Task: find which of 10 crystals that contain calcium has a band gap of 6.977 eV, within 0.300 eV. The band gap is calculated for one candidate at a time with LDA (VWN) in FLEUR. Structure relaxation was done separately, with PBEsol. Known mean atomic mass for all candidates:

```
candidate            mean atomic mass (u)
CaSi2 (CdI2 type)                      32
Ca2LiAl (Heusler)                      29
CaMnBi2 (P4/nmm)                      128
BaCaTi2O6 (P4mm)                       37
Ca5Se4O (I4/mmm)                       53
SrCa3F8 (Pm-3m)                        30
CaF2 (fluorite)                        26
CaAuSb (P6_3/mmc)                     120
Rb2CaSnBrCl5 (Amm2)                    59
CaBi3 (Cu3Au type)                    167
```

Within crystals that contain calcium, candidates with a higher mean atomic mass have mostly shown a smaller band gap in earlier results, which directs the selection.

Rb2CaSnBrCl5 comes first and gives 2.440 eV. To raise the result, CaF2 is tried, with a lower mean atomic mass of 26 u. It gives 7.029 eV. The crystal therefore meets the target 6.977 eV, which completes the search.